Search among crystals that contain arsenic for a specified minimum direct gap

To find which of 17 crystals that contain arsenic reaches a minimum direct gap of 1.700 eV (within 0.090 eV), candidates were run one by one with MS2 in GPAW 26.7.0. Prior to the calculations, each structure was relaxed with PBEsol.

Listed below is the mean atomic mass of each candidate, known in advance.

| candidate | structure | mean atomic mass (u) |
|---|---|---|
| Ga5InAs3P3 | Pm | 65 |
| Ga2In2As3P | Pm | 78 |
| Al4SbAsP2 | Pmm2 | 46 |
| BAs | zinc blende | 43 |
| Ga3As2P | P3m1 | 65 |
| Ga6AsP5 | P3m1 | 54 |
| AlGa2As3 | Cm | 65 |
| NaAsTeSe | P3m1 | 76 |
| CaHgAsI | Pmm2 | 111 |
| Al3AsP2 | P3m1 | 36 |
| GaB3SbAs3 | Pmm2 | 56 |
| AlInAsP | Pmm2 | 62 |
| In3As2P | P3m1 | 88 |
| AlGaSbAs | P3m1 | 73 |
| GaAlAs2 | Cm | 62 |
| Al8SbAs7 | Pmm2 | 54 |
| Al3As2P | P3m1 | 44 |

Earlier results for crystals that contain arsenic show that those with a higher mean atomic mass mostly have a smaller minimum direct gap. This guides the choice of candidates.

A first calculation for BAs returns 3.922 eV.

Too high. Moving to a higher mean atomic mass, the next candidate is In3As2P (88 u), which gives 0.273 eV.

Drawing a straight line through the last two points places the target near a mean atomic mass of 70 u. AlGaSbAs (73 u) is nearest among those left and gives 0.696 eV.

That is too low, so a crystal with a lower mean atomic mass is next: Ga6AsP5, with a mean atomic mass of 54 u. It gives 1.763 eV.

The crystal meets the requirement, so no further candidates are checked. Total: four runs.